At which thickness of a hydrogen-capped film with (110) faces does the minimum direct gap of SiC (zinc blende) come to 2.99 eV, within 0.04 eV? HSE06@PBE calculations in GPAW were used to find out. The crystal structures had been relaxed with PBE beforehand. Only the settings 6.2, 9.2, 12.3 and 15.4 Å were available for runs.

Run one was done at 12.3 Å and gave 2.77 eV. This was too low. With only one run, the direction was not yet known, so a second run was made at 15.4 Å. It gave 2.64 eV.

The last step went the wrong way, so the next run was at 6.2 Å, on the other side. It gave 3.45 eV. The target lay between the results at 6.2 Å and 12.3 Å, so 9.2 Å was run next. It gave 2.99 eV. That value lay within the tolerance, and the search was closed.